Which of 10 crystals that contain barium has a formation energy of -2.13 eV/atom, within 0.07 eV/atom? The formation energy is calculated for one candidate at a time, with MACE-MPA-0 in MACE. The volume per atom of every candidate is known from earlier calculations. Here they are.

```json
[
  {"candidate": "BaSr2CaSb2O (I4mm)", "volume per atom (Å³)": 31.4},
  {"candidate": "BaHfBi2O6 (R32)", "volume per atom (Å³)": 17.2},
  {"candidate": "BaCa3Pd2O6 (C2)", "volume per atom (Å³)": 15.0},
  {"candidate": "BaNb2PbO6 (Fm-3m)", "volume per atom (Å³)": 14.2},
  {"candidate": "Ba3CaNb2O9 (P-3m1)", "volume per atom (Å³)": 15.3},
  {"candidate": "Ba4TaNbAl2O12 (I4/mmm)", "volume per atom (Å³)": 13.4},
  {"candidate": "BaSnPb2O6 (P4/mmm)", "volume per atom (Å³)": 16.0},
  {"candidate": "BaScSiGe (Amm2)", "volume per atom (Å³)": 27.2},
  {"candidate": "BaMnS3 (P6_3/mmc)", "volume per atom (Å³)": 22.1},
  {"candidate": "Ba2CeSnO6 (P4/mmm)", "volume per atom (Å³)": 16.2}
]
```

We can use a trend here. Earlier results for crystals that contain barium show that the formation energy is mostly higher where the volume per atom is larger. This points to the next candidate.

The search begins with Ba3CaNb2O9. It gives -3.04 eV/atom. This falls short. A larger volume per atom should help, so BaMnS3 is tried. Its volume per atom is 22.1 Å³, its result -1.21 eV/atom. By a straight line through the last two points, the target needs a volume per atom near 18.7 Å³. BaHfBi2O6 is closest, at 17.2 Å³, and gives -2.09 eV/atom. This is within the tolerance. It is the crystal we were looking for.